CdSe (rock salt): pressure against volume per atom

Exercise: at which volume per atom does the pressure of CdSe (rock salt) reach 1.1 GPa, within 0.2 GPa? We answer this with PBE0 calculations in the unnamed plane-wave code. Consider only 22.788, 22.978, 23.263 and 24.687 Å³, since runs at any other setting are not possible here.

We begin at 24.687 Å³ and obtain -3.9 GPa. With the value too low, the next setting is chosen on the side indicated by the fact that a smaller volume means a higher pressure. This is 22.978 Å³, and the result is 0.4 GPa. Drawing a straight line through the last two results puts the target near 22.70 Å³. The closest setting available is 22.788 Å³. It gives 1.0 GPa. This meets the target of 1.1 GPa within the tolerance. The search ends after three runs.